### Matching a target density within crystals that contain tellurium

The task is to find, among 11 crystals that contain tellurium, one with a density of 6.102 g/cm³ within 0.100 g/cm³. Each candidate is calculated in turn with r2SCAN+rVV10 in the unnamed plane-wave code. Already available for every candidate is its mean atomic mass:

| candidate | structure | mean atomic mass (u) |
|---|---|---|
| Ga2TeSe | R3m | 86.5 |
| ZrTaTe4 | P2/m | 130.4 |
| MgZn2Te3 | P3m1 | 89.6 |
| AlNi2AgTe4 | I-42m | 95.3 |
| VW3Te4Se4 | P3m1 | 119.1 |
| ScGeSbTe4 | R3m | 107.1 |
| MgCdTe2 | I-42d | 98.0 |
| WMoTe2Se2 | P3m1 | 115.5 |
| Sc2TeSeS | Cm | 65.7 |
| GeSnTe2 | P4mm | 111.6 |
| Zn2AlAgTe4 | I-42m | 97.0 |

Since earlier results for crystals that contain tellurium mostly pair a higher mean atomic mass with a higher density, this trend directs the search.

Candidate one, Ga2TeSe, has a density of 5.231 g/cm³. Too low. Next is MgCdTe2, chosen for its higher mean atomic mass of 98.0 u, and it gives 4.790 g/cm³. This is a step in the wrong direction: MgCdTe2 does not follow the rule of thumb, showing that mean atomic mass is not the only factor. The search continues. To bring the value up, WMoTe2Se2 is taken next, since its mean atomic mass is higher (115.5 u). The result is 8.318 g/cm³. By a linear estimate from the last two results, the target lies at a mean atomic mass near 104.5 u. Closest among the rest is ScGeSbTe4, at 107.1 u, which gives 5.907 g/cm³. From the last two results, a linear estimate points to a mean atomic mass of about 107.8 u. Of the remaining crystals, GeSnTe2, at 111.6 u, is nearest. It gives 6.072 g/cm³. After five runs, GeSnTe2 gives 6.072 g/cm³ and so meets the target of 6.102 g/cm³.